Looking for the biaxial strain in the (10-10) plane that puts the minimum direct gap of BaO (NiAs type) at 2.288 eV to within 0.007 eV, using LDA calculations in SIESTA 5.4.2. The available settings are limited to -3, -2, -1 and 0 %, and the answer must be sought among these.

Starting point -2 %, result 2.235 eV.

That falls short, but one run isn't enough to pick a direction. At -1 % we get 2.285 eV. This falls within the tolerance of the target, and the search ends after two runs.